**Step by step: screening films that contain arsenic for their electron affinity**

Our question: among 11 films that contain arsenic, which one has an electron affinity of 4.03 eV, to within 0.04 eV? Each candidate is calculated separately with HSE06@PBE in GPAW 26.7.0. The structures used here were relaxed beforehand with r2SCAN, another method. The table below lists the band gap of each candidate, taken from earlier calculations.

```
candidate         crystal structure    film  band gap (eV)
Al2In3As3P2(010)                 Cm   6.2 Å           1.24
Ga3AlAs4(11-20)                P3m1   4.0 Å           2.55
Al2Ga2AsP3(010)                  Cm   9.8 Å           1.64
AlGa4As5(100)                  Imm2   8.1 Å           1.69
Al2B3As5(100)                    C2  16.5 Å           1.47
AlGa2AsP2(11-20)               P3m1   5.9 Å           1.12
AlAs(110)               zinc blende  16.1 Å           1.70
Al2GaAs2P(11-20)               P3m1   4.0 Å           2.69
Ga5As3P2(100)                  Imm2   3.9 Å           2.40
Tl3AsSe2S(010)                   Cm   4.8 Å           2.62
Al2GaAsP2(11-20)               P3m1   3.9 Å           2.84
```

Earlier results tell us something helpful about films that contain arsenic: those with a larger band gap mostly have a smaller electron affinity. We let this guide the search.

1. We start with Tl3AsSe2S(010). The calculation gives 2.41 eV.
2. Since the value falls short, we look for a smaller band gap. AlGa2AsP2(11-20) has 1.12 eV, and its result is 4.73 eV.
3. If the band gap and the result were linked by a straight line, the target would sit at about 1.57 eV. We choose Al2Ga2AsP3(010), whose band gap of 1.64 eV is closest, and get 4.20 eV.
4. A linear estimate from the last two results suggests a band gap of about 1.81 eV. Among the crystals still left, AlAs(110) is nearest, at 1.70 eV. Its result is 4.03 eV.

We are now close enough to the target of 4.03 eV, and this crystal is the one we wanted.